The question addressed was at what pressure the Fermi velocity of LiZrPt2 (Heusler) would be 7.591 ×10⁵ m/s, with a tolerance of 0.005 ×10⁵ m/s. It was answered by a series of PBEsol calculations in Elk. Runs were possible only at the following settings: 0, 2, 4 and 6 GPa.

The initial setting was 6 GPa, for which 7.620 ×10⁵ m/s was obtained. Because the opening run sat at an extreme of the range and its result exceeded the target, the search continued from the one side left open. Setting 2 GPa was tried next and yielded 7.556 ×10⁵ m/s.

Drawing a straight line through the two most recent results gave an estimate of about 4.2 GPa. At 4 GPa, the nearest setting available, the value was 7.590 ×10⁵ m/s. This met the target of 7.591 ×10⁵ m/s within the tolerance, and no further runs were made.